This section searches 10 crystals of space group Cm for one with a volume per atom of 32.21 Å³ within 0.70 Å³. Each candidate's volume per atom is calculated in turn with PBEsol, using VASP 6.6.1. The search is guided by the mean atomic mass, which is already known for all candidates:

```
candidate    mean atomic mass (u)
Al3AsP2                      36.3
In2Sb2Te5Se                 119.0
Ag2HgSnSe3S                 100.5
Mg3Cd3Te5Se                  93.9
CaMgMn3O8                    27.5
SiGe2Sn3                     88.2
Al2Ga2As3P                   56.1
Lu2NbAlO7                    52.9
Ga2In2SbP3                   73.0
FeRuSb2O6                    49.6
```

Earlier results for crystals of space group Cm show that those with a higher mean atomic mass mostly have a larger volume per atom, and this guides the choice of candidates.

Starting with Al2Ga2As3P gives a volume per atom of 22.15 Å³. With the value below the target, a candidate with a higher mean atomic mass is needed, and Mg3Cd3Te5Se (93.9 u) gives 32.64 Å³. This meets the target of 32.21 Å³ to within tolerance, and the search among the crystals ends.